A minimum optical phonon frequency of 20 cm⁻¹, within 3 cm⁻¹, is to be found among 11 crystals of space group P3m1. Calculations with PBEsol in VASP are carried out for one candidate at a time.

The table below lists the bulk modulus of the candidates, as obtained in earlier calculations.

| candidate | bulk modulus (GPa) |
|---|---|
| Si5C | 102.2 |
| GaAuPdSb | 113.2 |
| CaMg2BiAs | 44.6 |
| LaAlInN3 | 163.5 |
| NbGaN2 | 191.1 |
| Ta2WCN2 | 373.4 |
| B3PN2 | 253.1 |
| YZnAgP2 | 94.7 |
| CsTiTlCl6 | 10.4 |
| CuAg | 134.8 |
| Zn2PI | 32.9 |

In earlier results for crystals of space group P3m1, the minimum optical phonon frequency mostly rises with the bulk modulus, a higher bulk modulus going with a higher minimum optical phonon frequency. This trend guides the selection.

As the first candidate, B3PN2 is taken. Its minimum optical phonon frequency comes out as 246 cm⁻¹. To lower the result, a crystal with a lower bulk modulus is required, and CsTiTlCl6, with 10.4 GPa, is selected. It gives 21 cm⁻¹. The target of 20 cm⁻¹ is met within the tolerance, and the search among the crystals ends here.